### Setting the density of SnC (zinc blende) through control of pressure

The question addressed here is at which pressure the density of SnC (zinc blende) equals 6.8 g/cm³ to within 0.1 g/cm³. Calculations with PBE in ABINIT 10.8.3 are used to answer it. The available runs are restricted to the settings 0, 4, 8 and 12 GPa.

The first run, at 0 GPa, gives 6.6 g/cm³.

As the current value is too low and pressure raises the density, the search moves to 8 GPa. The result there is 7.0 g/cm³.

A straight line through the last two runs reaches the target at about 4.0 GPa. The nearest available setting is 4 GPa, which gives 6.8 g/cm³.

The result agrees with the target of 6.8 g/cm³ within the tolerance, so no further run is needed.